This entry tracks a search over strain along [111] under uniaxial stress for ZnO (zinc blende). The target is a transverse strain of 0.5 % within 0.1 %, and each run uses Tersoff in LAMMPS. Runs can be done at -3, -1.5, +1.5 and +3 % only.

First run at +3 %: −1.0 %. Because a crystal that is stretched in one direction usually shrinks across it, a value that is too low means stepping toward +1.5 %. Result: −0.5 %.

The target should fall at about −1.5 %, going by a straight line through the last two runs. −1.5 % is the nearest available choice and gives 0.5 %. Close enough to 0.5 %. Done after three runs.